The question is which shear strain between [001] and [010] gives Ga3AlN4 (Cm) a minimum direct gap of 4.03 eV, with a tolerance of 0.01 eV. GLLB-SC calculations in GPAW 26.7.0 settle it. Before these calculations, all structures had been relaxed with LDA. The choice is limited to 0, +1.5, +3 and +4.5 %, since calculations are possible at these settings and at no others.

First, +4.5 %: the run gives 3.95 eV. The opening run, at the extreme setting, gave a value below the target. That leaves settings on a single side, and +1.5 % came next, with a result of 4.10 eV. A linear estimate puts the target at roughly +2.9 %, so the next run is at +3 %, the closest setting. It gives 4.03 eV. This is within the tolerance. The search is complete after three runs.